# The thickness of a film with (100) faces that gives Zn5Te4Se (I-4) a chosen band gap

For Zn5Te4Se (I-4), the band gap depends on thickness of a film with (100) faces. The aim is a value of 1.21 eV, within 0.02 eV. The calculations are done with PBEsol in Quantum ESPRESSO. The settings at which a calculation may be performed are restricted to 4.7, 9.5, 14.2 and 18.9 Å.

A first calculation at 18.9 Å gives 1.16 eV. The first value was too low. It came from a setting at the end of the range. Every other setting lies on the same side. We try 14.2 Å and get 1.22 eV. The target is met within the tolerance. That ends the search after two runs.